This search covers 10 crystals that contain aluminium and targets a shear modulus of 34 GPa within 3 GPa. The shear modulus is calculated for each candidate in turn, with PET-OMat-S in UPET.

From earlier calculations, the candidates have the following values of formation energy.

```
candidate	formation energy (eV/atom)
Al2Ni3Pt3 (Pmmm)	-0.6228
Li2TiAl (Heusler)	0.0675
Al2Ga2PN3 (I-42m)	-0.6582
ScAl2In3N6 (Cm)	-0.6794
Sc2Al3InN6 (Cm)	-1.1208
Y3Sc2Al2N7 (R3m)	-1.5319
AlGaInAs3 (P6_3mc)	-0.3189
Al2Co2Cu (R-3m)	0.0159
LaCeAl2Sn2 (P-6m2)	-0.5196
Al2Ga2AsP3 (Amm2)	-0.4874
```

For crystals that contain aluminium, earlier results suggest that the shear modulus is mostly lower where the formation energy is higher, and the search follows this trend.

We start with Al2Ga2AsP3, which gives 45 GPa. To bring the value down, the search moves to a higher formation energy and takes AlGaInAs3 (-0.3189 eV/atom), which gives 32 GPa. This crystal is the one we were looking for, and the search ends here after two runs.